Target: a maximum atomic spin moment of 6.56 μB ± 0.20 μB, among 12 films that contain magnesium. Each maximum atomic spin moment is calculated individually with PBE in VASP 6.6.1. Known values of mean nearest-neighbour distance from earlier calculations are collected here for all candidates.

```
candidate         crystal structure                     film  mean nearest-neighbour distance (Å)
Mg3Zn2Cu3O8(100)                  –   8 Å, Cu at the surface                                2.078
Mg2Fe3Rh5(110)                    –  11 Å, Mg at the surface                                2.542
MgMnS2(010)                      Cm                    7.3 Å                                2.402
EuMg(110)                 CsCl type                   11.3 Å                                3.386
MgMn2Ir(100)                   Ama2                    6.7 Å                                2.670
Mg5Ni2O7(110)                     –  10 Å, Ni at the surface                                2.057
Mg3Ni2O5(0001)                    –  11 Å, Ni at the surface                                2.034
MgNiO2(11-20)                  R-3m                    6.0 Å                                2.010
MgFeB4(11-20)                P6/mmm                    7.5 Å                                1.913
MgCu2O3(010)                   Pmmn                    4.8 Å                                2.033
Mg7Ni2O9(110)                     –  14 Å, Ni at the surface                                2.067
MgZn2CuO4(010)                    –   8 Å, Cu at the surface                                1.887
```

Previous results for films that contain magnesium show mean nearest-neighbour distance and maximum atomic spin moment rising together in most cases, with a larger mean nearest-neighbour distance usually paired with a larger maximum atomic spin moment. This guides the selection.

1. The search begins with Mg2Fe3Rh5(110), whose maximum atomic spin moment is 3.21 μB.
2. That is too low, so a crystal with a larger mean nearest-neighbour distance comes next: EuMg(110), with a mean nearest-neighbour distance of 3.386 Å. It gives 6.68 μB.

This crystal meets the target of 6.56 μB within tolerance, so the search stops.